For Zn (hcp), the strain along [0001] under uniaxial stress is to be found at which the density equals 7.20 g/cm³ within 0.01 g/cm³. Runs are made with PBE in GPAW. Runs are limited to the following settings: -1, 0, +1 and +2 %.

At 0 %, a value of 7.14 g/cm³ is obtained.

Because stretching a crystal usually lowers its density, a value that is too low indicates on which side the search should continue. Accordingly, -1 % is tried next, and 7.20 g/cm³ is obtained.

The tolerance is met, and no further runs are needed. In all, two runs were made.